Locating a crystal with a given band gap among crystals that contain gallium

Which of 10 crystals that contain gallium has a band gap of 1.1 eV, to within 0.1 eV? The band gap is calculated for one candidate at a time, with G0W0@HSE06 in VASP 6.6.1. The crystal structures had been relaxed with r2SCAN before these calculations were carried out. The mean atomic mass needs no calculation, as it is known for all candidates. It is shown in the table below.

| candidate | structure | mean atomic mass (u) |
|---|---|---|
| AlGaTeS2 | Cc | 57.69 |
| Ga3InP4 | P-43m | 55.99 |
| GaAlN2 | R-3m | 31.18 |
| Sc2GaInN4 | Cm | 41.31 |
| AlGa2As2P | Imm2 | 57.87 |
| AlGa2In2As5 | R3m | 77.07 |
| GaIn2Ag3S6 | C2/m | 67.94 |
| Ga3SbAsP | Cm | 72.80 |
| ScGa3C3 | P6_3/mmc | 41.45 |
| GaAgHg2Se3S | Cm | 105.97 |

Previous work on crystals that contain gallium shows that a higher mean atomic mass mostly comes with a smaller band gap, which gives us a sensible order in which to try the candidates.

We start with Sc2GaInN4. Its band gap is calculated to be 2.7 eV.

The value lies above the target, and the next choice is therefore Ga3SbAsP, with a higher mean atomic mass of 72.80 u. Its result is 1.5 eV.

A straight line through the last two results puts the target at a mean atomic mass of about 83.30 u. Of the remaining candidates, AlGa2In2As5 comes nearest (77.07 u), and it gives 1.1 eV.

That matches the target of 1.1 eV within the tolerance, and the search is complete after three runs.